### Matching a desired minimum direct gap within crystals of four elements

The aim is to identify, from 14 crystals of four elements, a crystal whose minimum direct gap equals 0.797 eV with a tolerance of 0.100 eV. Candidates are calculated one after another with PBEsol in VASP 6.6.1.

The table below gives the mean nearest-neighbour distance of each candidate, taken from previous calculations.

```
candidate,mean nearest-neighbour distance (Å)
KNa2IrF6 (Fm-3m),2.2638
BaNi2P2O8 (R-3),1.7236
CaBiAsO6 (P312),1.9509
MgZnCd4S6 (P3m1),2.4538
MgZn4Se2S3 (R3m),2.3551
CdPb4SeS4 (Cm),2.8342
ScNbPb2O6 (Pmm2),2.0380
YGe3H3O6 (R3m),1.4224
Na2AlGaO4 (P-3m1),2.0096
NaPCO (R3m),1.6670
NaTlSb2Se4 (C2/m),2.8630
K2BiSbO4 (C2),2.2012
GaPb2SbO6 (P4/mmm),2.1087
ZnAl4CdO8 (F-43m),1.9400
```

For crystals of four elements, earlier data suggest that the minimum direct gap is mostly smaller where the mean nearest-neighbour distance is larger, which is used to direct the search.

The initial calculation, for KNa2IrF6, returns a minimum direct gap of 1.534 eV. With the value too high, a larger mean nearest-neighbour distance is sought, and MgZnCd4S6 (2.4538 Å) is selected. It returns 1.342 eV. Since the result lies above the target, the next candidate should have a larger mean nearest-neighbour distance. The choice is CdPb4SeS4 (2.8342 Å), giving 0.749 eV. This crystal therefore meets the criterion of 0.797 eV, and the search concludes after three runs.